Finding the pressure that gives NbW2Mo (Pm) the wanted density

Question: at which pressure does NbW2Mo (Pm) reach a density of 14.14 g/cm³, to within 0.01 g/cm³? The answer comes from MACE-MPA-0 calculations run in MACE. The available runs cover 0, 2, 4 and 6 GPa, and nothing in between or beyond.

Starting at 0 GPa, we get 14.06 g/cm³. The value so far is too low. Since pressure raises the density, the next setting to try is 4 GPa, which gives 14.23 g/cm³. From the last two runs, a linear estimate gives roughly 1.9 GPa. The next run is at 2 GPa, the nearest available, and gives 14.14 g/cm³. It is within the tolerance, so the search is done after three runs.